**Searching among crystals with the rock-salt structure for a given transverse speed of sound**

Among 9 crystals with the rock-salt structure, we look for one with a transverse speed of sound of 2.44 km/s, within 0.04 km/s. The transverse speed of sound is calculated with LDA in VASP for one candidate after another. We start from values of mean nearest-neighbour distance that were already calculated for every candidate:

| candidate | mean nearest-neighbour distance (Å) |
|---|---|
| SnSe | 2.952 |
| CrN | 1.996 |
| SnS | 2.846 |
| BaS | 3.153 |
| LiCl | 2.487 |
| KF | 2.584 |
| ScSe | 2.675 |
| NaF | 2.252 |
| LaS | 2.885 |

A useful guide comes from earlier results for crystals with the rock-salt structure. Those with a larger mean nearest-neighbour distance mostly have a lower transverse speed of sound, so we pick candidates with this in mind.

Our first candidate, ScSe, has a transverse speed of sound of 3.01 km/s. This is too high, so we turn to a crystal with a larger mean nearest-neighbour distance: LaS, whose mean nearest-neighbour distance is 2.885 Å. It gives 2.75 km/s. A linear estimate from the last two results points to a mean nearest-neighbour distance of about 3.135 Å. Of those left, BaS is nearest at 3.153 Å. It gives 2.45 km/s. This crystal meets the requirement, which completes the search.